## Searching crystals that contain mercury for a chosen minimum direct gap

Among 12 crystals that contain mercury, we look for a minimum direct gap of 2.0 eV, within 0.1 eV. Calculations with HSE06@PBE in GPAW 26.7.0 handle one candidate at a time. The geometries used here were relaxed in advance with LDA.

We already know the mean atomic mass of all candidates. Here it is:

```
candidate,structure,mean atomic mass (u)
Zn2HgSeS2,Cm,79.1
Cd2HgSeS2,Cm,94.8
CdHg5Te6,C2,156.7
Li3Hg2SbO6,C2/m,53.3
Cd2HgCl6,Immm,70.9
Mg3Cd4HgS8,Pm,61.2
Ga4Hg11P4Cl16,C2/m,90.8
Mg3Cd4HgSe8,Pm,84.7
Cd3HgTe4,P-43m,131.0
Cd2HgF6,Immm,59.9
CdHgS2,P-4m2,94.3
ZnCdHgS3,Imm2,79.1
```

Past calculations on crystals that contain mercury point to a trend. A higher mean atomic mass mostly comes with a smaller minimum direct gap. This guides the choice of candidates.

1. The first candidate is Cd2HgCl6. Its minimum direct gap comes out at 3.1 eV.
2. That is too high, so the next candidate should have a higher mean atomic mass. The choice is CdHgS2, whose mean atomic mass is 94.3 u. It gives 1.3 eV.
3. Drawing a straight line through the last two results suggests a mean atomic mass of about 85.2 u. Next is Mg3Cd4HgSe8, which comes nearest with 84.7 u. It returns 1.8 eV.
4. The result is too low. The next pick is Zn2HgSeS2, with a lower mean atomic mass of 79.1 u. It returns 1.9 eV.

This crystal is the one the search was looking for.